## Locating a target surface energy among films with (11-20) faces

Which of 9 films with (11-20) faces has a surface energy of 3.319 J/m², within 0.030 J/m²? The surface energy is calculated with PBE in GPAW 26.7.0 for one candidate at a time.

Earlier calculations give the mean nearest-neighbour distance of each candidate, as listed below.

<table>
<tr><th>candidate</th><th>crystal structure</th><th>film</th><th>mean nearest-neighbour distance (Å)</th></tr>
<tr><td>Li2Zn2AsP(11-20)</td><td>R3m</td><td>6.2 Å</td><td>2.462</td></tr>
<tr><td>AlCuTe2(11-20)</td><td>R-3m</td><td>6.0 Å</td><td>2.734</td></tr>
<tr><td>Ge3C(11-20)</td><td>R3m</td><td>5.5 Å</td><td>2.113</td></tr>
<tr><td>MoC(11-20)</td><td>WC type</td><td>5.8 Å</td><td>2.091</td></tr>
<tr><td>BaAl2P2(11-20)</td><td>P6_3/mmc</td><td>4.0 Å</td><td>2.478</td></tr>
<tr><td>CuSi2P3(11-20)</td><td>P3m1</td><td>7.5 Å</td><td>2.240</td></tr>
<tr><td>Ga3CoCu(11-20)</td><td>P3m1</td><td>4.1 Å</td><td>2.456</td></tr>
<tr><td>AlGa3SbAs3(11-20)</td><td>P3m1</td><td>10.3 Å</td><td>2.496</td></tr>
<tr><td>CoAgAs4(11-20)</td><td>R-3m</td><td>4.2 Å</td><td>2.403</td></tr>
</table>

Previous results for films with (11-20) faces show mean nearest-neighbour distance and surface energy mostly moving in opposite directions, those with a larger mean nearest-neighbour distance having a lower surface energy. This guides the selection.

First, BaAl2P2(11-20) is calculated. Its surface energy comes out as 0.456 J/m².

The value falls short of the target, so the search moves to a smaller mean nearest-neighbour distance, taking Ge3C(11-20) (2.113 Å). Its result is 0.646 J/m².

This is too low, so a crystal with a smaller mean nearest-neighbour distance comes next: MoC(11-20), with a mean nearest-neighbour distance of 2.091 Å. It gives 3.327 J/m².

The value matches 3.319 J/m² within the tolerance, so this is the crystal sought.